**A crystal with a set minimum direct gap, sought among crystals of space group P-6m2**

The task is to find, among 9 crystals of space group P-6m2, a crystal whose minimum direct gap is 3.64 eV, with a tolerance of 0.06 eV. Each candidate is calculated in turn using r2SCAN+rVV10 in the unnamed code. Each candidate's formation energy, known from earlier work of this kind, is given in the table that follows.

| candidate | formation energy (eV/atom) |
|---|---|
| WMoO4 | -2.083 |
| WMoTe4 | -0.195 |
| YPbAsI2 | -0.733 |
| GaInSeS | -0.683 |
| Y2ScAlO6 | -3.739 |
| WMoSe4 | -0.685 |
| Sc2Cl3F3 | -2.784 |
| WMoS4 | -1.032 |
| GaSe | -0.677 |

For crystals of space group P-6m2, previous results indicate that the minimum direct gap is mostly smaller where the formation energy is higher. The search makes use of this when choosing the next crystal. First, YPbAsI2 is calculated, giving 1.11 eV. As the result lies below the target, the next choice is Y2ScAlO6, with a lower formation energy of -3.739 eV/atom. It gives 3.62 eV. Since this agrees with 3.64 eV, the crystal sought has been found, after two runs.